Task: find the biaxial strain in the (001) plane that gives Ti3NbO8 (C222) a volume per atom of 12.190 Å³, within 0.010 Å³. The answer comes from MACE-MPA-0 calculations done in MACE. Runs can only be done at -1, -0.5, 0, +0.5 and +1 %.

A first run at 0 % gives 12.323 Å³.

The current result is too high, and stretching a crystal usually gives it more volume. The search therefore continues with −1 %, which gives 12.194 Å³.

This is within the tolerance, and the search ends after two runs.